Calculations with LDA in CP2K determine at which pressure the density of NiAg2Sn (Heusler) reaches 10.49 g/cm³, to within 0.04 g/cm³. Only the settings 0, 3, 6 and 12 GPa can be computed.

The first run, at 0 GPa, gives 10.27 g/cm³. The value so far is too low. Since pressure raises the density, the next run uses 3 GPa, which gives 10.49 g/cm³. The value falls within the tolerance, and no further runs are needed.